Setting the band gap of Li2CdSiSe4 (I-4) by biaxial strain in the (001) plane

For Li2CdSiSe4 (I-4), the biaxial strain in the (001) plane is sought that brings the band gap to 2.284 eV, within 0.006 eV, using PBEsol calculations in VASP 6.6.1. No setting other than -1.2, 0, +1.2 and +2.4 % can be run.

At +1.2 %, the first run yields 2.327 eV. One run cannot show the direction for a value above the target. A run at +2.4 % is added and gives 2.285 eV. With 2.285 eV at +2.4 %, the target is met after two runs.